We look among 12 crystals of space group P2_1/c for one with a formation energy of -3.05 eV/atom, within 0.10 eV/atom. The formation energy is calculated for one candidate at a time, with r2SCAN in the unnamed code. The table lists the mean nearest-neighbour distance of each candidate, taken from earlier calculations.

```
candidate  mean nearest-neighbour distance (Å)
HfNbO4                                  2.0493
MgAlPO5                                 1.6443
Li2SO4                                  1.6045
PdIrGe2                                 2.4665
NbSbO4                                  1.9151
Ca2GeO4                                 1.9111
MgSiO3                                  1.6923
NbVS4                                   2.3952
TaIrO4                                  2.0109
PdPtTe4                                 2.7339
LiCoF4                                  1.8973
Al4RuOs                                 2.5664
```

Earlier results for crystals of space group P2_1/c show that a larger mean nearest-neighbour distance mostly goes with a higher formation energy. This guides the choice.

First, Al4RuOs: the formation energy is -0.59 eV/atom. This is too high, so a crystal with a smaller mean nearest-neighbour distance is next: MgSiO3, with 1.6923 Å. It gives -3.07 eV/atom. This is the crystal sought. In total, two runs were made.